Computational search for a given ionisation energy in films with (11-20) faces

The ionisation energy of 11 films with (11-20) faces is computed candidate by candidate at the PBEsol level in VASP 6.6.1 until a value of 5.71 eV within 0.04 eV is obtained. The following table lists the candidates together with their band gap, taken from earlier calculations.

```
candidate,crystal structure,film,band gap (eV)
NaBiTe2(11-20),R3m,7.9 Å,0.95
Na6BiSb(11-20),P-6m2,5.4 Å,0.37
ScZnAlO4(11-20),R3m,4.8 Å,2.89
Si2GeC(11-20),R3m,3.5 Å,0.84
Mg3ZnSe4(11-20),R-3m,7.6 Å,1.25
AlIn2P2N(11-20),P3m1,7.7 Å,0.92
ZnCd3Se4(11-20),P3m1,10.5 Å,1.46
GaInCu2O4(11-20),P-3m1,7.8 Å,0.31
Al2AsP(11-20),P3m1,7.9 Å,1.70
MgSiAs2(11-20),P3m1,10.1 Å,0.41
MgTiIn2N4(11-20),P-6m2,7.0 Å,0.80
```

Earlier results for films with (11-20) faces show that a larger band gap mostly goes with a higher ionisation energy, and this trend is used to guide the choice of candidates.

A value of 4.66 eV is obtained for GaInCu2O4(11-20), the first candidate. As the result is too low, Mg3ZnSe4(11-20) is calculated next, its band gap of 1.25 eV being larger. It yields 5.15 eV. A larger band gap is sought next because the value is too low, and ZnCd3Se4(11-20), with a band gap of 1.46 eV, gives 5.75 eV. This result is within the tolerance, so this crystal was identified as the one sought.